Goal: the biaxial strain in the (100) plane that brings the minimum direct gap of WMo3Se2S6 (Cm) to 1.344 eV, within 0.030 eV. Each run is a calculation with r2SCAN+D3(BJ) in VASP 6.6.1. The setup allows runs at 0, +1.5, +3 and +4.5 %, with no settings in between or beyond these.

First run: at 0 %, the value is 1.566 eV. The starting point was the extreme setting, and the value it produced was too high. Because no setting lies further out, the remaining candidates are all on one side. Running +3 % gives 1.104 eV.

A straight line through the last two runs reaches the target at about +1.4 %. The nearest available setting is +1.5 %, which gives 1.342 eV. That is close enough to the target of 1.344 eV, and the search stops after three runs.